**Biaxial strain in the (0001) plane as a control on the density of Li2Ga4PtRh (R-3m)**

This section traces a search for the biaxial strain in the (0001) plane at which the density of Li2Ga4PtRh (R-3m) equals 8.39 g/cm³, within 0.02 g/cm³, based on PBE calculations performed in the unnamed code. Calculations are available only at the following settings: -1, 0, +1 and +2 %.

The search opens with a run at 0 %, which gives 8.49 g/cm³.

The current value is too high, and the physics offers a clear guide here: stretching a crystal usually lowers its density. Following this, the search turns to +1 %, where the value is 8.38 g/cm³.

That result is close enough to the target, so no further runs are needed. In total the search took two runs.